## SrHfO3 (R3m): pressure required for a target lattice parameter c

The pressure is sought at which SrHfO3 (R3m) has a lattice parameter c of 6.8825 Å, within 0.0100 Å, using calculations with PBEsol in VASP 6.6.1. Runs could be performed at 0, 5, 10 and 20 GPa and at no other settings.

The initial run at 0 GPa yields 7.1070 Å.

It is known that pressure usually shortens the lattice parameters. As the current value is too high, the next run uses 5 GPa and gives 7.0319 Å.

Continuing in the same direction, the run at 20 GPa gives 6.8782 Å.

This lies within the tolerance, and the search ends after three runs.

Interpolation between the runs puts exactly 6.8825 Å at about 19.58 GPa.